### Selecting from crystals of space group I4/mmm that contain germanium by longitudinal speed of sound

Among 13 crystals of space group I4/mmm that contain germanium, we look for one with a longitudinal speed of sound of 5.98 km/s within 0.10 km/s. MACE-MPA-0 calculations in MACE handle one candidate after the other.

The table below shows the volume per atom of each candidate, as found in earlier calculations.

<table>
<tr><th>candidate</th><th>volume per atom (Å³)</th></tr>
<tr><td>AlNi12SiGe2</td><td>11.2</td></tr>
<tr><td>SrGe4</td><td>23.3</td></tr>
<tr><td>Sc2Ga4FeGe2</td><td>17.5</td></tr>
<tr><td>Ni3Pt5Si8Ge8</td><td>16.6</td></tr>
<tr><td>NbGe2</td><td>16.7</td></tr>
<tr><td>Sc2Zn4FeGe2</td><td>17.4</td></tr>
<tr><td>Sc2Al4FeGe2</td><td>17.2</td></tr>
<tr><td>ThCr2Ge2</td><td>18.3</td></tr>
<tr><td>Ge3Te2S</td><td>24.8</td></tr>
<tr><td>HoOs2Ge2</td><td>18.0</td></tr>
<tr><td>Ni3PtSi4Ge4</td><td>15.6</td></tr>
<tr><td>Mg8Si2GeSn</td><td>22.6</td></tr>
<tr><td>Sc2FeGe2Sn4</td><td>21.7</td></tr>
</table>

Among crystals of space group I4/mmm that contain germanium, a larger volume per atom mostly goes with a lower longitudinal speed of sound, according to earlier results. The search uses this to pick candidates.

Ge3Te2S comes first and gives a longitudinal speed of sound of 4.06 km/s.

To raise the value, the next candidate is Sc2Ga4FeGe2, with a smaller volume per atom of 17.5 Å³. It gives 4.92 km/s.

The result falls short of the target. We pick Ni3PtSi4Ge4, with a smaller volume per atom of 15.6 Å³, and obtain 5.09 km/s.

That is too low, so the next candidate has a smaller volume per atom: AlNi12SiGe2, at 11.2 Å³. It gives 5.89 km/s.

This is the crystal the search looks for, so the search stops.